**A crystal with a set work function among films with (111) faces**

Target: a work function of 3.5 eV, within 0.1 eV. Candidates: 12 films with (111) faces. Method: r2SCAN in the unnamed plane-wave code, one candidate per run. From earlier calculations, the candidates have the following mean nearest-neighbour distances:

<table>
<tr><th>candidate</th><th>crystal structure</th><th>film</th><th>mean nearest-neighbour distance (Å)</th></tr>
<tr><td>Ti2Al3(111)</td><td>–</td><td>12 Å, Ti at the surface</td><td>2.7800</td></tr>
<tr><td>Sc6In2O(111)</td><td>Fm-3m</td><td>5.1 Å</td><td>2.4358</td></tr>
<tr><td>Al3In2(111)</td><td>–</td><td>12 Å, In at the surface</td><td>2.8339</td></tr>
<tr><td>ThTl3(111)</td><td>Cu3Au type</td><td>5.5 Å</td><td>3.1173</td></tr>
<tr><td>YB6(111)</td><td>Pm-3m</td><td>9.3 Å</td><td>1.7986</td></tr>
<tr><td>LiAl3(111)</td><td>Cu3Au type</td><td>16.3 Å</td><td>2.7895</td></tr>
<tr><td>Ti3Au(111)</td><td>Cu3Au type</td><td>9.3 Å</td><td>2.8329</td></tr>
<tr><td>TaCo3(111)</td><td>Cu3Au type</td><td>8.3 Å</td><td>2.4809</td></tr>
<tr><td>GdScPt6(111)</td><td>–</td><td>9 Å, Sc at the surface</td><td>2.8130</td></tr>
<tr><td>Th3Na(111)</td><td>Cu3Au type</td><td>14.3 Å</td><td>3.4363</td></tr>
<tr><td>VPt3(111)</td><td>Cu3Au type</td><td>11.3 Å</td><td>2.6762</td></tr>
<tr><td>Ti3Ag(111)</td><td>Cu3Au type</td><td>9.3 Å</td><td>2.8263</td></tr>
</table>

In earlier results for films with (111) faces, those with a larger mean nearest-neighbour distance mostly have a smaller work function. The choice of candidate follows this trend.

The first candidate is Al3In2(111), with a work function of 3.7 eV. Too high, so the search moves to a larger mean nearest-neighbour distance and takes ThTl3(111) (3.1173 Å), which yields 3.5 eV. This crystal fits the target, and no further candidates are needed.